# Volume per atom of Ag5As (R32) as a function of biaxial strain in the (0001) plane

The biaxial strain in the (0001) plane at which the volume per atom of Ag5As (R32) reaches 16.771 Å³, within 0.020 Å³, is sought by calculations with PET-OMAD-S in UPET. Only the settings -1.6, -0.8, 0, +0.8 and +1.6 % are available for runs.

The search is started at 0 %, where 16.946 Å³ is obtained.

The value obtained so far is too high. Since stretching a crystal usually gives it more volume, −0.8 % was run next, and 16.770 Å³ was obtained.

This lies within the tolerance of the target, and the search is stopped here.